# FeCo9 (P-6m2): search over strain along [1-100] under uniaxial stress for a target volume per atom

Aim of this series: the strain along [1-100] under uniaxial stress giving FeCo9 (P-6m2) a volume per atom of 11.09 Å³ within 0.01 Å³, found from runs with SevenNet-0 in SevenNet. We could run the calculations at 0, +1.5, +3 and +4.5 %, and at no other settings.

Started at 0 %. Result: 10.85 Å³. So far the result was too low. It is known that stretching a crystal usually gives it more volume. On that basis +1.5 % was chosen next. It gave 10.93 Å³. Fitting a straight line to the last two runs gave about +4.5 %. The closest setting on hand, +4.5 %, was run next and gave 11.09 Å³. This result was close enough to the target of 11.09 Å³, within the tolerance, and the search was finished.